### Searching crystals that contain selenium for a target minimum direct gap

The question here is which of 10 crystals that contain selenium has a minimum direct gap of 1.475 eV, within 0.050 eV, with the minimum direct gap calculated for one candidate at a time at the LDA level in GPAW 26.7.0. The geometries entering these calculations stem from an earlier relaxation with r2SCAN.

For all candidates the mean atomic mass is available in advance, as the following table shows.

| candidate | structure | mean atomic mass (u) |
|---|---|---|
| Be4Se3O | P-43m | 36 |
| Pb6Te5Se | P-3m1 | 163 |
| Al2Se2S | Cm | 49 |
| K6ZnSe4 | P6_3mc | 56 |
| MgCd2SeS2 | Imm2 | 65 |
| Al4SeC2S | I-4 | 30 |
| HfZnCu2Se4 | I-42m | 86 |
| Pb4SeS3 | Pmmm | 125 |
| GaTlSe2 | I4/mcm | 108 |
| Mg3TeSe2 | P3m1 | 60 |

Since earlier results for crystals that contain selenium show that those with a higher mean atomic mass mostly have a smaller minimum direct gap, the mean atomic mass of each candidate offered a guide to where its minimum direct gap would lie.

The first calculation, for Be4Se3O, returns 1.742 eV. As the result exceeds the target, the search turns to a crystal with a higher mean atomic mass, namely K6ZnSe4 (56 u), and obtains 1.501 eV. The crystal thus satisfies the requirement, and the search concluded after two runs.